# Locating the strain along [001] under uniaxial stress at which MgSe (rock salt) attains a required static permittivity

We sought the strain along [001] under uniaxial stress at which the static permittivity of MgSe (rock salt) reaches 17.45, within 0.30, using PBEsol calculations in the unnamed plane-wave code. Runs are available at 0, +1.2, +2.4 and +3.6 % and at no other settings.

At +2.4 %, the calculated value is 19.66. This is too high, and since a single run does not indicate which direction to take, a second run was performed at +3.6 %. It gives 22.61.

A straight line through the last two runs reaches the target at about +1.5 %. The nearest available setting is +1.2 %, which gives 18.21. As the value moved towards the target without reaching it, we went on to 0 %, where the result is 17.48. This lies within the tolerance, and the search ends here.